Which of 14 films that contain chlorine has an electron affinity of 3.69 eV, within 0.20 eV? We calculate the electron affinity for one candidate at a time with PBE0@PBE in GPAW 26.7.0. The crystal structures come from a prior relaxation with PBEsol.

The table below collects the band gap of the candidates from earlier calculations.

| candidate | crystal structure | film | band gap (eV) |
|---|---|---|---|
| BaHCl(100) | – | 9 Å, Ba at the surface | 5.4 |
| CsMgCl3(10-10) | P6_3/mmc | 6.2 Å | 7.1 |
| RbCl(001) | rock salt | 19.6 Å | 6.8 |
| Mg2PCl(11-20) | P-6m2 | 11.2 Å | 3.1 |
| Rb2K3Cl5(010) | C2/m | 8.0 Å | 6.2 |
| Hg2P3Cl(001) | C2/c | 11.2 Å | 1.1 |
| Ca2BrCl3(11-20) | P-6m2 | 4.7 Å | 6.7 |
| BaSrH2Cl2(100) | – | 9 Å, Sr at the surface | 5.9 |
| Li4PCl(11-20) | R-3m | 8.4 Å | 2.8 |
| K2PtCl6(110) | Fm-3m | 10.3 Å | 4.0 |
| BaPbH2Cl2(100) | – | 9 Å, Pb at the surface | 3.6 |
| Rb4HCl3(110) | P4/mmm | 6.5 Å | 4.6 |
| BaCSNCl(010) | P2_1/m | 9.2 Å | 6.0 |
| Si3Cl(111) | – | 9 Å, H-capped, Cl at the surface | 2.2 |

Earlier results for films that contain chlorine show that those with a larger band gap mostly have a smaller electron affinity. This guides the choice of the next candidate.

We start with BaSrH2Cl2(100), which gives 0.85 eV.

Since the value is too low, the next choice is Si3Cl(111), with a smaller band gap of 2.2 eV. The calculation returns 4.20 eV.

A straight line through the last two results puts the target at a band gap of about 2.8 eV. Of the remaining candidates, Li4PCl(11-20) comes nearest (2.8 eV) and gives 2.01 eV.

After three runs, the search stops without a crystal that meets the target of 3.69 eV. The trend in the results and the guiding rule point to band gap between 2.2 eV and 2.8 eV. No remaining candidate lies in that interval. Si3Cl(111) comes closest, with 4.20 eV.